### Biaxial strain in the (0001) plane needed for a target mean nearest-neighbour distance of GaAlN2 (R3m)

Which biaxial strain in the (0001) plane brings the mean nearest-neighbour distance of GaAlN2 (R3m) to 1.8960 Å, within 0.0010 Å? Calculations with r2SCAN, done in VASP, settle this. The choice of setting is limited to -1.6, -0.8, 0, +0.8 and +1.6 %.

The search starts at 0 %. The result is 1.9019 Å. The value so far is too high. Since stretching a crystal usually moves its atoms apart, the next setting is −0.8 %. It gives 1.8958 Å. The target 1.8960 Å is met within the tolerance. The search ends here.